Which of 14 crystals that contain strontium comes to a maximum zone-centre phonon frequency without LO shift of 798.6 cm⁻¹, within 30.0 cm⁻¹? Calculations with PET-MAD-S 1.6 in UPET 0.3.1, made one candidate at a time, answer this.

For all candidates the mean atomic mass is known beforehand, as shown here.

```
candidate,mean atomic mass (u)
SrZrO3 (cubic perovskite),45
KSr2AsBr2 (P-6m2),75
SrSn2Sb2 (P-3m1),114
Sr2LiPt (R3m),94
BaSrCdAs2 (P3m1),97
NaSr2SiI (P4mm),71
Sr2CdSe2F2 (P-4m2),69
SrLaBi (Imm2),145
BaSrSi4 (P2/m),56
SrSi2 (Pnma),48
BaSrZr2O6 (P4/mmm),50
SrRh2 (cubic Laves),98
SrTiO3 (I4/mcm),37
SrAgSi3 (I4mm),56
```

The choice was guided by earlier results for crystals that contain strontium, in which a higher mean atomic mass mostly came with a lower maximum zone-centre phonon frequency without LO shift.

A first calculation for SrSn2Sb2 gave 124.6 cm⁻¹. The value was too low. SrTiO3 has a lower mean atomic mass (37 u) and gave 816.0 cm⁻¹. With this result inside the tolerance, this crystal is the one sought, found after two runs.